Calculations with LDA in SIESTA were used to find at which pressure the density of Cd2SnTeSe2 (P3m1) came to 7.50 g/cm³, within 0.03 g/cm³. At no setting other than 0, 1.5, 3, 4.5 and 6 GPa was a run possible.

The search began at 0 GPa, where the calculation gave 7.08 g/cm³.

It was known that pressure raises the density. As the value was too low, 3 GPa was chosen next, and it gave 7.37 g/cm³.

A linear estimate from the last two runs gave about 4.3 GPa, and the calculation was therefore made at 4.5 GPa, the nearest setting, yielding 7.50 g/cm³.

The result lay within the tolerance around the target of 7.50 g/cm³, so no further run was made.